## The share of As replaced by N at which Ga3In2As5 (C2) reaches a chosen density

Using r2SCAN in the unnamed code, we calculate the density of Ga3In2As5 (C2) at several values of the share of As replaced by N until it reaches 6.262 g/cm³, within 0.040 g/cm³. Calculations are available only at 0, 40, 60, 80 and 100 %, so the answer has to be chosen from among these settings.

A first calculation at 0 % yields 5.427 g/cm³. We started at one end of the available settings, and the value there is too low. Only the settings on the opposite side can help, so the next run uses 60 % and yields 6.184 g/cm³. Since the last step helped without reaching the target, we continue in the same direction to 80 %. The result is 6.389 g/cm³. The search therefore stops without success. The results for 60 % and 80 %, two neighbouring settings, enclose 6.262 g/cm³, but neither is within the tolerance. We report 60 % as the closest, with 6.184 g/cm³, and note that a straight line between the two results reaches the target at about 68 %.